Among 10 crystals of four elements, we look for one with a band gap within 0.20 eV of 3.35 eV. Calculations with PBEsol in GPAW are run for one candidate at a time. The structures used here come from an earlier relaxation with LDA.

We already know the mean atomic mass of each candidate. The values are these:

```json
[
  {"candidate": "ZnCdSeS", "structure": "P3m1", "mean atomic mass (u)": 72.2},
  {"candidate": "LuAl2GaO6", "structure": "R3", "mean atomic mass (u)": 39.5},
  {"candidate": "Al3Sb3As5P", "structure": "P3m1", "mean atomic mass (u)": 71.0},
  {"candidate": "CaZr2PbO6", "structure": "Pmm2", "mean atomic mass (u)": 52.6},
  {"candidate": "ZnCd3Te2Se2", "structure": "Cmm2", "mean atomic mass (u)": 102.0},
  {"candidate": "Mg2HfGeO6", "structure": "R3", "mean atomic mass (u)": 39.6},
  {"candidate": "La2AlBiO6", "structure": "P4/mmm", "mean atomic mass (u)": 61.0},
  {"candidate": "Zn3CdSe3S", "structure": "R3m", "mean atomic mass (u)": 72.2},
  {"candidate": "AlGaIn4As6", "structure": "P3m1", "mean atomic mass (u)": 83.8},
  {"candidate": "SrCaHf2O6", "structure": "P4/mmm", "mean atomic mass (u)": 58.1}
]
```

In crystals of four elements, as earlier results show, the band gap is mostly smaller where the mean atomic mass is higher. This points to which candidate to take.

We begin with La2AlBiO6. Its band gap comes out as 0.00 eV. The result is below the target. We therefore turn to a crystal with a lower mean atomic mass, namely LuAl2GaO6 (39.5 u), and obtain 4.38 eV. A linear estimate based on the last two results points to a mean atomic mass of about 44.6 u. We take Mg2HfGeO6, whose mean atomic mass of 39.6 u is closest among those left, and get 4.24 eV. Too high. A higher mean atomic mass should help, so the next candidate is CaZr2PbO6, with a mean atomic mass of 52.6 u. It gives 3.29 eV. This crystal meets the target of 3.35 eV within the tolerance, so it is the one we wanted.